Target: a density of 5.017 g/cm³ ± 0.200 g/cm³, among 14 crystals of space group P-3m1. Each density is calculated individually with MACE-MPA-0 in MACE. The table below lists the known mean atomic mass for every candidate.

```
candidate	mean atomic mass (u)
Ni2RuSi6	43
Ba3Ta2ZnO9	66
Zr2HfGe3O9	48
LaAl2BiO6	50
Ga3Ag2	85
Ti4CN3	31
Zr4SeC2S	62
Ga3InCu4O8	44
LaSc2AlO6	35
NiAuSn2	123
Ge3Te2Se	92
W2TeO9	53
Al7InN8	26
ZrHf2O6	60
```

Earlier results for crystals of space group P-3m1 show that those with a higher mean atomic mass mostly have a higher density. This guides the choice of the next candidate.

For Al7InN8, the first candidate, the calculated density is 4.740 g/cm³. Since the value is too low, we choose Ti4CN3, whose mean atomic mass is higher at 31 u. The result is 5.137 g/cm³. With this result, the sought crystal is found and the search is complete.